We look for the pressure that brings the volume per atom of As2P5I3 (Cm) to 20.404 Å³, allowing a tolerance of 0.300 Å³. The calculations use PBE+D3(BJ) in VASP. Since calculations could be done at 0, 2, 4, 6 and 8 GPa only, the question must be answered among these values.

At 0 GPa, the starting point, the result is 25.966 Å³. At present the result is too high. We know that pressure lowers the volume per atom, and this points towards 4 GPa. That setting gives 21.948 Å³. The linear estimate from the last two runs is about 5.5 GPa. The nearest setting we can use is 6 GPa, giving 21.102 Å³. Drawing a straight line through the last two results, we expect the target near 7.7 GPa. We therefore run at 8 GPa, the closest available setting, and obtain 20.446 Å³. This is within the tolerance, so the search ends here.